The question here is which of 10 crystals of space group I4/mmm that contain germanium reaches a maximum zone-centre phonon frequency without LO shift of 252.93 cm⁻¹, within 2.00 cm⁻¹. Candidates are calculated one after the other with PBE, using CP2K. The table below lists the mean nearest-neighbour distance of each candidate, taken from earlier calculations.

\begin{tabular}{lr}
\hline
candidate & mean nearest-neighbour distance (Å) \\
\hline
Ge3Se2S & 2.7558 \\
LaPd2Ge2 & 2.7211 \\
YNi2Ge2 & 2.5244 \\
NbGe2 & 2.7959 \\
ReGe2 & 2.7096 \\
MoGe2 & 2.7086 \\
WGe2 & 2.7087 \\
CoNi2Ge6 & 2.4822 \\
LuNi2Ge2 & 2.5069 \\
Ge & 2.4949 \\
\hline
\end{tabular}

Among crystals of space group I4/mmm that contain germanium, earlier results suggest that the maximum zone-centre phonon frequency without LO shift mostly falls as the mean nearest-neighbour distance rises. The search uses this to choose the next candidate. The search begins with Ge, which gives 280.49 cm⁻¹. Too high, so the next choice is LuNi2Ge2, whose mean nearest-neighbour distance is larger (2.5069 Å). The result is 259.22 cm⁻¹. That is above the target. The next candidate therefore has a larger mean nearest-neighbour distance: YNi2Ge2, at 2.5244 Å, which gives 252.85 cm⁻¹. This is the crystal that was looked for, found after three runs.